### Search of crystals that contain palladium for a crystal of given shear modulus

The aim is to find, among 13 crystals that contain palladium, a crystal with a shear modulus of 37.4 GPa, to within 2.0 GPa. Each candidate is calculated in turn with PBEsol in VASP 6.6.1.

The table below lists the volume per atom of every candidate, taken from earlier calculations.

| candidate | structure | volume per atom (Å³) |
|---|---|---|
| CoNiPd | P3m1 | 11.996 |
| ZrPdGe | half-Heusler | 18.849 |
| CaPd5 | P6/mmm | 17.475 |
| PdAsSe | P2_13 | 18.731 |
| NiPdSi2 | P4mm | 12.696 |
| Cs2PdPt2S4 | C2/m | 26.270 |
| YNbPd | I4mm | 19.999 |
| NiPd | P6/mmm | 14.385 |
| Sc2NiPd | Heusler | 16.431 |
| K4PdPt | R-3m | 36.216 |
| LiMgPdSb | F-43m | 16.938 |
| PdPt3S4 | Fmmm | 18.325 |
| MnPd2Sn | Heusler | 15.799 |

For crystals that contain palladium, earlier results show volume per atom and shear modulus mostly moving in opposite directions: a larger volume per atom usually means a lower shear modulus. I pick candidates accordingly. I start with CaPd5, which gives 60.6 GPa. The result is above the target. Next is YNbPd, whose volume per atom is larger at 19.999 Å³. It gives 36.1 GPa. This is the crystal I was looking for, so the search ends here.